Matching a wanted bulk modulus within crystals of space group P-4m2

WC calculations in GPAW 26.7.0, one candidate at a time, are used to find which of 9 crystals of space group P-4m2 has a bulk modulus of 54 GPa to within 2 GPa. Each candidate's volume per atom is already known from earlier calculations, as listed below.

```
candidate,volume per atom (Å³)
GaInAs2,25.50
AlInAs2,25.32
Si3Ge,20.74
In2AsP,26.69
AlGaBi2,31.88
GaBP2,15.74
Si2GeSn,24.10
InAlSb2,31.51
Al2SbAs,25.90
```

Among crystals of space group P-4m2, a larger volume per atom has mostly gone with a lower bulk modulus in earlier results. The search uses this to pick candidates.

Run 1, Al2SbAs: 62 GPa.

The result is too high. Moving to a larger volume per atom, In2AsP at 26.69 Å³ gives 61 GPa.

Too high. InAlSb2, whose volume per atom is 31.51 Å³, is larger in volume per atom and gives 49 GPa.

The search ended without a match. Based on the results so far and the search rule, the wanted crystal should have a volume per atom between 26.69 Å³ and 31.51 Å³, but none of the untried candidates falls in that range. The closest result was that of InAlSb2, at 49 GPa.